In this section, the shear strain between [100] and [010] was sought at which the mean nearest-neighbour distance of Ti2CN (Cmmm) reached 2.062 Å to within 0.003 Å. The runs were made with GFN1-xTB in tblite. Calculations could be performed at 0, +1.5, +3 and +4.5 %, and at these settings alone.

At 0 %, the first calculation yielded 2.092 Å.
The first run used the extreme setting at one end of the available range, and its value was already too high. Only settings on one side of it could therefore bring the value down, and the next run used +1.5 %, which gave 2.080 Å.
The value had moved the right way but not far enough. The next run was made further along, at +3 %, and gave 2.067 Å.
The change had been in the right direction but too small. A run further on, at +4.5 %, gave 2.053 Å.
The search ended without success. Between the neighbouring settings +3 % and +4.5 % the result crossed the target of 2.062 Å, but both values lay outside the tolerance. The nearer of the two was +3 %, at 2.067 Å, and a straight line between them gave about +3.5 % for the target.

For reference, every run of this search is collected below in chronological order.

```
strain (%)  mean nearest-neighbour distance (Å)
0                                         2.092
1.5                                       2.080
3                                         2.067
4.5                                       2.053
```